Take 11 films that contain lead. We're looking for an ionisation energy of 6.979 eV, to within 0.100 eV. We compute one candidate at a time, with PBEsol in Quantum ESPRESSO 7.5. The table below shows the band gap for each candidate. We have these from earlier calculations.

```
candidate,crystal structure,film,band gap (eV)
SnPbSe2(11-20),R-3m,8.5 Å,0.79
SnPbSeS(11-20),R3m,4.2 Å,1.33
Ba2PbO4(001),I4/mmm,19.9 Å,1.36
CdPb2SeS2(10-10),P-3m1,3.6 Å,0.44
Cd2SnPb2S5(11-20),R3m,4.0 Å,1.90
ZrTiPb2O6(010),Amm2,16.0 Å,2.39
Pb4SeS3(11-20),R-3m,4.2 Å,1.69
BaSn2PbS4(010),C2/m,10.5 Å,0.81
CdPb3S4(11-20),R-3m,10.2 Å,0.57
PbClF(100),P4/nmm,4.1 Å,3.75
WPbO4(001),I4_1/a,6.0 Å,3.47
```

Earlier results for films that contain lead show a pattern. Those with a larger band gap mostly have a higher ionisation energy. We use that to pick the next candidate.

First candidate: ZrTiPb2O6(010). Result: 5.492 eV.

Below target. Next is PbClF(100), whose band gap is larger, at 3.75 eV. We get 7.026 eV.

That is within the tolerance of the target. So we have found it, after two runs.